Finding a crystal with the right maximum zone-centre phonon frequency without LO shift among crystals that contain hafnium

The question here is which of 12 crystals that contain hafnium has a maximum zone-centre phonon frequency without LO shift of 390.15 cm⁻¹, within 20.00 cm⁻¹. We calculate the maximum zone-centre phonon frequency without LO shift one candidate at a time with PBEsol in the unnamed code. We start from what earlier calculations tell us about the mean nearest-neighbour distance of each candidate:

| candidate | structure | mean nearest-neighbour distance (Å) |
|---|---|---|
| Hf2SiGeSe2 | P-4m2 | 2.685 |
| HfTaGe | I4/mmm | 2.733 |
| Hf2VO6 | P-3m1 | 2.091 |
| ZrHfB2 | P4/mmm | 2.411 |
| Hf2TaNbC4 | P4/mmm | 2.243 |
| HfMo3N4 | I4/mmm | 2.150 |
| Hf8Cr | I4/mmm | 2.856 |
| HfNb2VN4 | P-6m2 | 2.154 |
| Zr3HfN4 | Cmmm | 2.256 |
| BaSrHf2O6 | Amm2 | 2.227 |
| ZrHfCN | P4/mmm | 2.289 |
| HfNbSi2 | R-3m | 2.579 |

To choose the next candidate, we lean on earlier results for crystals that contain hafnium, which show that those with a larger mean nearest-neighbour distance mostly have a lower maximum zone-centre phonon frequency without LO shift.

The first candidate is ZrHfCN, which gives 548.92 cm⁻¹. The result exceeds the target, so a larger mean nearest-neighbour distance is needed. HfNbSi2 has 2.579 Å and gives 387.18 cm⁻¹. This is the one, so we stop the search here.